# Tuning the mean nearest-neighbour distance of Al2CuIr (Cmme) by biaxial strain in the (010) plane

Which biaxial strain in the (010) plane gives Al2CuIr (Cmme) a mean nearest-neighbour distance of 2.552 Å? The tolerance is 0.001 Å. Runs with PBEsol in VASP 6.6.1 settle this. Each run must use one of the settings -1.2, 0, +1.2 and +2.4 %.

A first calculation at 0 % yields 2.540 Å.

The value so far is too low. It is known that stretching a crystal usually moves its atoms apart. The next setting is chosen on the side this points to. That setting is +2.4 %. It gives 2.552 Å.

This is close enough to the target. No further runs are needed.